Tuning the electron affinity of GeSe (R3m) through the thickness of a film with (11-20) faces

For GeSe (R3m), we look for the thickness of a film with (11-20) faces that brings the electron affinity to 3.95 eV, allowing a tolerance of 0.01 eV. Each run is a PBE calculation in GPAW. Before these calculations, the structures were relaxed with a different method, PBEsol. Calculations can be run only at the settings 3.9, 7.8, 11.7 and 15.7 Å.

We begin at 11.7 Å, which gives 4.01 eV. Since the result is too high and one run does not show which way to move, a second run follows at 15.7 Å. It yields 4.02 eV. That took us further from the target, so we try 7.8 Å instead, on the other side, and obtain 3.96 eV. That lies close enough to the target of 3.95 eV, and the search is complete after three runs.